## Strain normal to the plane of Ni3PtSi3Ge (Pm) as a function of biaxial strain in the (001) plane

At which biaxial strain in the (001) plane does the strain normal to the plane of Ni3PtSi3Ge (Pm) reach 1.4 %, within 0.3 %? Calculations with MACE-MPA-0 in MACE are used to find out. Runs can be done only at -2.4, -1.2, +1.2 and +2.4 %, and at no other settings.

The first run, at +1.2 %, gives −1.4 %.

So far the result is too low, and a crystal that is stretched in a plane usually gets thinner across it. That points to −1.2 %, and the run there gives 1.4 %.

This is close enough to 1.4 %, and the search ends.